**Screening crystals that contain mercury for a target formation energy**

This entry records a search among 10 crystals that contain mercury for one with a formation energy of -1.5085 eV/atom, within 0.0700 eV/atom. Candidates are calculated one after another with RPA@r2SCAN, using VASP 6.6.1. Before these calculations, the structures had been relaxed using r2SCAN.

Known values of mean atomic mass for the candidates are as follows.

\begin{tabular}{lrr}
\hline
candidate & structure & mean atomic mass (u) \\
\hline
AlHg2 & I4/mmm & 142.7 \\
HgSe & wurtzite & 139.8 \\
HgSe & rock salt & 139.8 \\
Hg3PbS4 & P-43m & 117.2 \\
CaHgF4 & P4/mmm & 52.8 \\
HgF2 & fluorite & 79.5 \\
HgHF & P4/nmm & 73.5 \\
Hg2C & antifluorite & 137.7 \\
HgSe & P6\_3/mmc & 139.8 \\
HgSe & zinc blende & 139.8 \\
\hline
\end{tabular}

For crystals that contain mercury, previous results suggest that the formation energy is mostly higher when the mean atomic mass is higher, and the candidates are chosen with this in mind.

1. Starting with Hg2C, the result is 1.5169 eV/atom.
2. Too high, so CaHgF4 is chosen next for its lower mean atomic mass of 52.8 u. Its result is -2.8362 eV/atom.
3. The last two results, joined by a straight line, reach the target at a mean atomic mass of approximately 78.7 u. The next candidate is therefore HgF2 (79.5 u), giving -1.4931 eV/atom.

That matches the target of -1.5085 eV/atom, and the search stops after three runs.